## Searching crystals that contain rhenium for a chosen mean nearest-neighbour distance

In this example, the question is which of 8 crystals that contain rhenium has a mean nearest-neighbour distance of 2.63 Å, within 0.03 Å. We calculate the mean nearest-neighbour distance for one candidate at a time, using LAK in VASP 6.6.1.

As a starting point, the known mean atomic mass of every candidate is listed in the table below.

| candidate | structure | mean atomic mass (u) |
|---|---|---|
| Re3W | P4/mmm | 185.6 |
| BaNaRePbO6 | F-43m | 65.0 |
| TiNbRe2 | C2/m | 128.3 |
| ReW3O12 | P4/mmm | 58.1 |
| ReO3 | ReO3 type | 58.6 |
| Re3Si | Pm-3n | 146.7 |
| VRe | CsCl type | 118.6 |
| TiTaNb2Re4 | P2/m | 144.9 |

Among crystals that contain rhenium, those with a higher mean atomic mass have mostly shown a larger mean nearest-neighbour distance in earlier results. That rule guides the choice here.

1. As a first try, BaNaRePbO6 gives 2.14 Å.
2. Because the result is too low, we choose VRe, whose mean atomic mass of 118.6 u is higher. Its result is 2.64 Å.

That value is close enough to the target of 2.63 Å, and this crystal is the one the search was after. It took two runs.